## Adjustment of biaxial strain in the (0001) plane to obtain a prescribed Fermi velocity for MnTe (NiAs type)

The biaxial strain in the (0001) plane at which the Fermi velocity of MnTe (NiAs type) equals 2.96 ×10⁵ m/s within 0.03 ×10⁵ m/s is sought. Calculations are carried out with LDA in SIESTA. Prior to these calculations, all structures were relaxed with PBE. Only the settings -3, -2, -1 and 0 % are available for runs.

The search is started at 0 %, where 2.86 ×10⁵ m/s is found. Because the first run was placed at the end of the available range and its value was too low, the search is restricted to the settings on one side. The next run uses -2 %, and 3.18 ×10⁵ m/s is obtained. The last two runs are joined by a straight line, which meets the target at roughly -0.6 %. A run at -1 %, the nearest available setting, yields 3.02 ×10⁵ m/s. A setting within the tolerance is not found. The results for the adjacent settings -1 % and 0 % lie on either side of the target of 2.96 ×10⁵ m/s, each outside the tolerance. Of the two, -1 % is closer, at 3.02 ×10⁵ m/s. The target is estimated to be reached at about -0.6 % by a straight line between them.